Which biaxial strain in the (110) plane yields the wanted density in Sc3V3Tl2C2 (P-4m2)

The goal is the biaxial strain in the (110) plane at which Sc3V3Tl2C2 (P-4m2) has a density of 7.30 g/cm³, to within 0.01 g/cm³. Each run uses PET-OMat-S in UPET. The choice of setting is limited to -1, -0.5, 0, +0.5 and +1 %.

A first calculation at 0 % gives 7.40 g/cm³. The value so far is too high. Since stretching a crystal usually lowers its density, the next setting is +1 %. It gives 7.30 g/cm³. This meets the target, 7.30 g/cm³, within the tolerance. The search took two runs.